At what strain along [110] under uniaxial stress does the mean nearest-neighbour distance of Ge (diamond) come to 2.4924 Å? A result within 0.0005 Å is accepted, and each run is made with PET-OMat-S in UPET 0.3.1. The settings at which a calculation may be performed are restricted to -1, -0.5, 0, +0.5 and +1 %.

The first run, at 0 %, gives 2.4977 Å. The next setting is fixed by the observation that stretching a crystal usually moves its atoms apart. As the present value is too high, the run is made at -1 %. It gives 2.4881 Å. A straight-line estimate from the last two runs gives approximately -0.55 %. The nearest possible setting, -0.5 %, is taken, and a value of 2.4927 Å results. Since this lies within the tolerance, no further run is needed.